Search over biaxial strain in the (100) plane for a prescribed mean nearest-neighbour distance in YSc2In2N5 (Immm)

Target: a mean nearest-neighbour distance of 2.301 Å (tolerance 0.001 Å) for YSc2In2N5 (Immm), adjusted through the biaxial strain in the (100) plane. Method: MACE-MPA-0, MACE. The computed settings are restricted to -2, -1, 0, +1 and +2 %.

The initial calculation at 0 % yields 2.293 Å. The value obtained so far is too low, and stretching a crystal usually moves its atoms apart. The search therefore moved to +1 %, where the result is 2.299 Å. Moving on in the same direction to +2 % gives 2.305 Å. The search ends without a setting within the tolerance. The target of 2.301 Å falls between the results at +1 % and +2 %, which are neighbours. Of these, +1 % comes closest with 2.299 Å. A linear estimate puts the target at about +1.3 %.

The following table lists all runs in chronological order.

| strain (%) | mean nearest-neighbour distance (Å) |
|---|---|
| 0 | 2.293 |
| 1 | 2.299 |
| 2 | 2.305 |